The target is a band gap of 2.00 eV for SiC (zinc blende), with a tolerance of 0.02 eV, and the setting to be varied is the thickness of a hydrogen-capped film with (110) faces. The calculations are done with PBE+D3(BJ) in VASP. Before these calculations, the structures were relaxed with a different method, LDA. The calculations are possible at the settings 4.6, 6.1, 7.7 and 9.2 Å and at no others.

Starting at 6.1 Å, the calculation returns 2.44 eV. This is too high, and a single run does not show which way the setting should move, so a second run is made at 7.7 Å. It gives 2.05 eV.

The change was in the right direction, though too small, and the setting is therefore taken further, to 9.2 Å. The result is 2.01 eV. With this result the target of 2.00 eV is met within the tolerance, and the search ends.